In this example, the biaxial strain in the (111) plane is sought at which the Fermi velocity of NbRh3 (Cu3Au type) reaches 7.617 ×10⁵ m/s, within 0.020 ×10⁵ m/s. The question is answered by calculations with HISS in the unnamed plane-wave code. It should be kept in mind that runs are possible at -3, -2, -1 and 0 % and at no other settings.

At -1 %, the first run gives 7.510 ×10⁵ m/s. So far the value is too low. One run is not enough to show which way to go, so the calculation is repeated at -2 %, giving 7.621 ×10⁵ m/s. This is within the tolerance, so the search is complete. When the results of the runs are interpolated, a setting of about -1.96 % is found for exactly 7.617 ×10⁵ m/s.